**A search among films with (100) faces for a given ionisation energy**

To find a crystal among 14 films with (100) faces whose ionisation energy equals 7.061 eV within 0.100 eV, we calculated the ionisation energy candidate by candidate using HSEsol in the unnamed code. All calculations were performed on structures that had previously been relaxed with PBEsol.

For each candidate, the band gap obtained in earlier calculations is given in the table below.

```
candidate	crystal structure	film	band gap (eV)
MgZn3O4(100)	–	11 Å, Mg at the surface	2.970
Zn5TeSe4(100)	I-4m2	6.1 Å	2.355
Ba6Sn3Pb3Se4O14(100)	–	9 Å, Se at the surface	0.627
YSc2In2N5(100)	C2/m	18.7 Å	0.248
TiO2(100)	P2_1/c	14.1 Å	3.703
K5Ba2Sb3(100)	I4/mmm	11.6 Å	0.653
SiGeN2O(100)	P2_1	19.2 Å	4.527
Ba2SnPbO6(100)	–	9 Å, O at the surface	1.704
Zn5Se2S3(100)	C2	17.3 Å	2.272
MgFeF4(100)	Cmmm	6.7 Å	3.587
ZnO(100)	–	11 Å, Zn at the surface	2.583
SnSiO4(100)	I-4	13.1 Å	4.192
GaIn2Sb2As(100)	Imm2	8.8 Å	1.316
Ba6Sn3Pb3S4O14(100)	–	9 Å, S at the surface	1.003
```

For films with (100) faces, a larger band gap has mostly been found alongside a higher ionisation energy in earlier results, which informed the order in which candidates were examined.

1. The first candidate, TiO2(100), gives an ionisation energy of 8.705 eV.
2. As the value lies above the target, the search continued with Zn5Se2S3(100), which has a smaller band gap of 2.272 eV and gives 6.363 eV.
3. Going by a linear estimate through the last two results, the target lies at a band gap near 2.698 eV. Among the remaining crystals, ZnO(100) is closest with 2.583 eV, and it gives 6.745 eV.
4. A straight line through the last two results puts the target at a band gap of about 2.840 eV. Of those left, MgZn3O4(100) comes nearest (2.970 eV), and it gives 6.383 eV.
5. Contrary to the rule of thumb, the result for MgZn3O4(100) moved away from the target, indicating that the band gap is not the sole factor, and the search continued with the remaining candidates. As the value lies below the target, the search continued with MgFeF4(100), which has a larger band gap of 3.587 eV and gives 7.101 eV.

Its value matches the target of 7.061 eV within the tolerance, so this is the crystal that was sought.